Matching a target net spin moment per atom within crystals of space group C2/m

Goal: one of 12 crystals of space group C2/m with a net spin moment per atom of 0.82 μB, within 0.04 μB. Candidates are calculated singly with PBEsol in VASP. From earlier calculations I already have the density of states near the Fermi level for every candidate:

```
candidate,DOS within 0.2 eV of the Fermi level (states/eV per atom)
MnCr2Te4,0.518
Co5NiIr2,1.268
Ni3Cu4,0.809
Ni3Pd2,1.589
Co2Ru,1.220
Ga6FeMo,0.546
Ca2VPtO6,0.283
Co5Pd3,1.020
Zr2HfCrN4,0.323
Fe5Ni,1.072
Co2PtIr,1.284
Ni4Pd,1.662
```

In earlier results for crystals of space group C2/m, the net spin moment per atom was mostly larger when the density of states near the Fermi level was higher. This guides the search.

First I calculate Ca2VPtO6 and get 0.10 μB.

The result is below the target. Next is Ni3Cu4, with a higher density of states near the Fermi level of 0.809 states/eV per atom, which gives 0.02 μB.

The result for Ni3Cu4 moved away from the target, against the rule of thumb, so the density of states near the Fermi level is not all that counts. I continue the search. As that fell short of the target, Co2PtIr followed, a crystal with a higher density of states near the Fermi level (1.284 states/eV per atom), and it gave 0.99 μB.

The straight line through the last two results crosses the target at a density of states near the Fermi level near 1.201 states/eV per atom. The nearest candidate still open is Co2Ru, with 1.220 states/eV per atom, and its result is 0.81 μB.

This crystal meets the target, and I end the search.